Calculations with GLLB-SC in GPAW were performed for one candidate at a time, in order to identify among 12 crystals that contain potassium one whose effective electron mass is 0.771 mₑ, within 0.070 mₑ. Prior to these calculations, the structures were relaxed with r2SCAN.

The band gap of each candidate, as known from earlier calculations, is listed in the following table.

| candidate | structure | band gap (eV) |
|---|---|---|
| KCdF3 | cubic perovskite | 6.2 |
| KYSn2O6 | Amm2 | 3.6 |
| KI | rock salt | 7.3 |
| K2PtBr6 | Fm-3m | 2.1 |
| KHf2AsO6 | Amm2 | 6.1 |
| K2SeBr6 | Fm-3m | 3.0 |
| K3InF6 | Fm-3m | 9.9 |
| K3Bi | Fm-3m | 1.9 |
| K3Sb | P6_3/mmc | 2.4 |
| KScHf2O6 | Amm2 | 6.4 |
| KClO3 | Pnma | 8.7 |
| CsKMgSe2 | P-4m2 | 4.0 |

The selection was guided by earlier results for crystals that contain potassium, in which a larger band gap is mostly accompanied by a larger effective electron mass.

A value of 0.370 mₑ was obtained for the first candidate, CsKMgSe2. This result is too low, so a candidate with a larger band gap was taken next: KCdF3, with a band gap of 6.2 eV. It gave 0.531 mₑ. By a linear estimate from the two latest results, the target corresponds to a band gap of about 9.5 eV. The closest remaining candidate, K3InF6 at 9.9 eV, yielded 0.766 mₑ. The result matches the target of 0.771 mₑ, and the search among the crystals was ended.